Among 12 point defects in crystals that contain tungsten, a crystal is sought whose change in volume per atom equals −1.2 % to within 0.1 %. Candidates are calculated one after the other with rev-vdW-DF2 in VASP 6.6.1. The distance to the site's neighbours of each candidate is known from earlier calculations and is listed below.

\begin{tabular}{lrrr}
\hline
candidate & crystal structure & defect & mean distance to neighbours (Å) \\
\hline
WSeS & P3m1 & 25\% As & 2.62 \\
WMoTeSe3 & P3m1 & Ta-doped, cell of 24 atoms & 2.66 \\
WMo3Te5Se3 & P3m1 & Br-doped, cell of 36 atoms & 2.67 \\
NbWTe4 & P-6m2 & Sc-doped, cell of 24 atoms & 2.86 \\
TiWTe4 & P-6m2 & 6.25\% Bi & 3.03 \\
WMoSeS3 & P3m1 & Nb-doped, cell of 24 atoms & 2.45 \\
VWS4 & P-6m2 & Fe-doped, cell of 24 atoms & 2.30 \\
VWSe2S2 & P3m1 & P-doped, cell of 24 atoms & 2.42 \\
WMo3S8 & Pmm2 & Se-doped, cell of 24 atoms & 2.53 \\
TaWSe2S2 & P3m1 & P-doped, cell of 24 atoms & 2.43 \\
W3MoTe4S4 & P3m1 & 8.33\% Bi & 2.89 \\
W2Mo2Te3Se5 & P3m1 & S-doped, cell of 36 atoms & 2.44 \\
\hline
\end{tabular}

For point defects in crystals that contain tungsten, earlier results indicate that the change in volume per atom is mostly larger where the distance to the site's neighbours is larger. The choice of the next candidate follows this.

1. The search begins with S-doped W2Mo2Te3Se5, which gives −0.5 %.
2. This is too high, so a crystal with a smaller distance to the site's neighbours is taken next: Fe-doped VWS4, whose distance to the site's neighbours is 2.30 Å. It gives −1.3 %.

The search is complete, since this crystal meets the target, −1.2 %.